### Which pressure gives Ti4O5 (I4/m) the mean nearest-neighbour distance we want?

At which pressure does the mean nearest-neighbour distance of Ti4O5 (I4/m) reach 2.0206 Å, within 0.0030 Å? I answer this with PBE calculations in VASP. You can choose among 0, 3, 6 and 12 GPa, since these are the settings at which runs can be done.

My first run, at 0 GPa, gives 2.0470 Å. With the value too high, I look at what we know: pressure usually brings the atoms closer together. This points me to 3 GPa, and that run gives 2.0382 Å.

That step was in the right direction, though too small. At 12 GPa, further along, I get 2.0147 Å. Since 3 GPa and 12 GPa bracket the target, my next run is at 6 GPa, in between. It yields 2.0300 Å. Neither 6 GPa nor 12 GPa gives a result within the tolerance, although they are neighbours and 2.0206 Å lies between their results. There is no setting in between to try. The closest is 12 GPa, at 2.0147 Å, and a straight line between the two results suggests about 9.7 GPa.

The table below lists all the runs I have just described, in the order in which I made them.

| pressure (GPa) | mean nearest-neighbour distance (Å) |
|---|---|
| 0 | 2.0470 |
| 3 | 2.0382 |
| 12 | 2.0147 |
| 6 | 2.0300 |